Let's find which of 12 crystals that contain indium reaches a shear modulus of 31.0 GPa, within 2.0 GPa. The shear modulus of each candidate comes from vdW-DF-C09 in SIESTA, one at a time. Each candidate's mean nearest-neighbour distance is already known from earlier calculations, and the table shows them.

```
candidate            mean nearest-neighbour distance (Å)
SrInSn (P6_3/mmc)                                  3.069
Ga2InSbAs2 (P3m1)                                  2.568
InAlN2 (P-4m2)                                     1.986
InP (wurtzite)                                     2.565
InBSbP (R3m)                                       2.213
In4CuAg (I422)                                     2.828
ScAlIn2O6 (R3)                                     1.999
In2PN (P-4m2)                                      2.316
In2Te5 (I4/m)                                      2.887
In2O3 (P-3m1)                                      2.175
InCu2Ag (F-43m)                                    2.702
In3AgSb2Te2 (P-4m2)                                2.809
```

Earlier results for crystals that contain indium show that those with a larger mean nearest-neighbour distance mostly have a lower shear modulus. That gives us a way to choose the next candidate. Let's begin with In4CuAg. Its shear modulus is 25.3 GPa. Too low. We go to a smaller mean nearest-neighbour distance and take InCu2Ag, whose mean nearest-neighbour distance is 2.702 Å. That gives 20.2 GPa. The rule of thumb doesn't hold for InCu2Ag: the result got further from the target, so other things matter besides the mean nearest-neighbour distance. We're under the target, so the next candidate should have a smaller mean nearest-neighbour distance. InP has 2.565 Å, and it comes out at 29.6 GPa. This is close enough to the target of 31.0 GPa, so the search can stop with this crystal.